The task was to identify, among 11 crystals of the Cu3Au type that contain iron, a crystal with a lattice parameter a of 3.654 Å ± 0.010 Å. I calculated candidates one by one using MACE-MPA-0 in MACE 0.3.16. The candidates and their known mean atomic mass are as follows.

```
candidate	mean atomic mass (u)
NbFe3	65
FePt3	160
GaFe3	59
Fe3Mo	66
VFe3	55
Fe3Si	49
FePd3	94
TaFe3	87
Fe3Au	91
Fe3Co	57
Fe3W	88
```

To choose among the candidates, I rely on earlier results for crystals of the Cu3Au type that contain iron, which show that those with a higher mean atomic mass mostly have a larger lattice parameter a.

I started with VFe3 and obtained 3.543 Å. To bring the value up, I picked TaFe3, with a higher mean atomic mass (87 u), and got 3.694 Å. Since the value exceeds the target, I took NbFe3, whose mean atomic mass is lower at 65 u. The result was 3.693 Å. To bring the value down, I picked Fe3Co, with a lower mean atomic mass (57 u), and got 3.610 Å. By a linear estimate from the last two results, the target corresponds to a mean atomic mass near 61 u. The closest candidate left is GaFe3, at 59 u. It gave 3.660 Å. With this result inside the tolerance, I have found the crystal, after five runs.